## Si7Sn9 (P3m1): finding the biaxial strain in the (0001) plane that gives the wanted density

We want the density of Si7Sn9 (P3m1) to be 4.838 g/cm³, give or take 0.010 g/cm³. The setting we change is the biaxial strain in the (0001) plane. Each run is a PBEsol calculation in VASP 6.6.1. Keep the available settings in mind. They are -1.5, -0.75, 0, +0.75 and +1.5 %, and nothing in between.

At 0 %, the first run gives 4.741 g/cm³.

The last value was too low. Since stretching a crystal usually lowers its density, the right move is toward −1.5 %. The result there is 4.844 g/cm³.

Good, that is within the tolerance. No more runs are needed.

For exactly 4.838 g/cm³, we would need about −1.413 %, by interpolation between the runs.